For Ga3In2As5 (Imm2), we search for the biaxial strain in the (001) plane that yields a mean nearest-neighbour distance of 2.474 Å, allowing a deviation of 0.001 Å. Each trial is a calculation with r2SCAN in GPAW 26.7.0. The calculations, however, can only be carried out at -2.4, -1.6, -0.8 and 0 %, and at no other settings.

Starting at 0 %, we obtain 2.495 Å.

The result up to this point is too high. It is known that stretching a crystal usually moves its atoms apart, so the setting has to be shifted accordingly, and with -0.8 % the calculation gives 2.488 Å.

If the last two results are joined by a straight line, the target falls at about -2.40 %. The closest setting on offer is -2.4 %, which gives 2.474 Å.

This lies within the tolerance of the target, so the search ends here.